The question was what pressure brings the basal-plane Drude plasma energy of IrO2 (rutile) to 4.205 eV, give or take 0.004 eV. I searched for the answer with PBEsol in VASP. Of all the settings, only 0, 1.5, 3 and 6 GPa are open to me for runs.

I started at 1.5 GPa and got 4.224 eV. That is too high, and from one run I couldn't tell which way to go, so I tried 0 GPa next. It gave 4.203 eV. This is close enough to 4.205 eV, and the search ended with that run.